## Biaxial strain in the (001) plane and the strain normal to the plane of Ti2TaMo3 (Cmmm): locating a target value

The task is to find the biaxial strain in the (001) plane at which Ti2TaMo3 (Cmmm) has a strain normal to the plane of 2.25 %. A deviation of 0.20 % is allowed. Each run is a calculation with PBEsol, done in VASP. The allowed settings are -2, -1, +1 and +2 %. We cannot run a calculation at any other setting.

The first run is at +1 %. It gives −1.11 %.

The value so far is too low. We know that a crystal that is stretched in a plane usually gets thinner across it. So the next setting is −2 %, on the side this points to. It gives 2.37 %.

That is within the tolerance, and no further run is needed.